# Choice of a crystal among films with (010) faces by surface energy

Of 11 films with (010) faces, one is sought whose surface energy comes to 0.24 J/m², within 0.05 J/m². Each candidate is calculated in turn with PBEsol in VASP 6.6.1. The mean nearest-neighbour distance of each candidate is known from earlier calculations and is listed below.

| candidate | crystal structure | film | mean nearest-neighbour distance (Å) |
|---|---|---|---|
| GaIn2Sb2As(010) | Imm2 | 13.3 Å | 2.622 |
| InSn(010) | C2/m | 9.9 Å | 3.139 |
| TaInO4(010) | P2/c | 5.8 Å | 1.939 |
| Sb2Te2Se(010) | C2/m | 8.4 Å | 2.716 |
| AuPdSn8(010) | C222 | 17.3 Å | 2.777 |
| LiLa2TaO6(010) | P2_1/c | 5.8 Å | 1.999 |
| NaLiSb2Se4(010) | Cm | 8.6 Å | 2.609 |
| Sb2Te3(010) | Immm | 6.2 Å | 2.869 |
| Al2Se3(010) | Cc | 6.7 Å | 2.394 |
| Hf4CN(010) | Cmmm | 7.5 Å | 2.209 |
| Zr2VN3(010) | Immm | 8.9 Å | 2.132 |

Earlier results for films with (010) faces show that those with a larger mean nearest-neighbour distance mostly have a lower surface energy. This guides the choice among the candidates.

The first candidate is Zr2VN3(010), with a surface energy of 1.42 J/m². Since the value lies above the target, AuPdSn8(010) is chosen next for its larger mean nearest-neighbour distance of 2.777 Å. It yields 0.48 J/m². A linear estimate from the last two results points to a mean nearest-neighbour distance of about 2.942 Å. The closest remaining candidate is Sb2Te3(010), at 2.869 Å, which gives 0.24 J/m². This crystal meets the target of 0.24 J/m² within the tolerance and is the one that was looked for.